Finding the biaxial strain in the (0001) plane that gives ScGa2InO6 (R3) a chosen static permittivity

At which biaxial strain in the (0001) plane does the static permittivity of ScGa2InO6 (R3) come to 18.4? The tolerance is 0.1. To answer this, I ran PBE calculations in VASP. We were limited to runs at 0, +0.8, +1.6 and +2.4 %.

I started at 0 %. This gives 17.7. The first result, taken at the outermost setting, was under the target. The search can only move one way from there, so +1.6 % followed, giving 19.1. A straight line through the last two runs reaches the target at about +0.80 %. The nearest available setting is +0.8 %. It gives 18.4. This is within the tolerance. The search is complete.